### Finding the thickness of a film with (11-20) faces at which Cd3HgTe3Se (R3m) reaches a chosen minimum direct gap

This part asks at which thickness of a film with (11-20) faces the minimum direct gap of Cd3HgTe3Se (R3m) comes to 2.084 eV, with a tolerance of 0.040 eV. To answer this, calculations were run with PBE in SIESTA 5.4.2. Before these calculations, the crystal structures were relaxed with PBEsol, which is another method. It should be kept in mind that runs are possible only at 4.5, 6.8, 9.1 and 11.3 Å.

The value at 11.3 Å, the first setting tried, is 1.230 eV. Since the first result was too low and it came from the setting at the very end of the range, the search had to move in the only direction left. This led to 6.8 Å, which gave 1.534 eV. The result is closer but still short of the target, so the next run is at 4.5 Å, further in the same direction. It gives 2.073 eV. The result is within the tolerance, so the search is complete after three runs.